Which biaxial strain in the (0001) plane brings the volume per atom of Bi2Sb2Te3Se3 (R3m) to 29.57 Å³, give or take 0.04 Å³? Runs with PBE+D4 in CP2K settle it. The available runs cover -3, -2, -1 and 0 % and nothing in between.

A first run at 0 % returns 30.12 Å³.

It is known that stretching a crystal usually gives it more volume. With the current value too high, the search moves to -1 % and obtains 29.85 Å³.

A linear estimate based on the last two runs lands at about -2.0 %, so the next run uses -2 %, the nearest available setting. It gives 29.57 Å³.

With the target reached within the tolerance, no further runs are needed. In total the search took three runs.